Calculations with r2SCAN in GPAW are used to find the pressure at which NbWSi3Ge (Cm) has a lattice parameter c of 6.511 Å, within 0.005 Å. Runs are available only at the following settings: 0, 2, 4 and 8 GPa.

The first run, at 0 GPa, gives 6.560 Å.
2 GPa is chosen next because the value is too high and pressure usually shortens the lattice parameters. The calculation returns 6.536 Å.
Drawing a straight line through the last two results puts the target near 4.1 GPa. The next run uses 4 GPa and gives 6.513 Å.
That lies within the tolerance, which ends the search.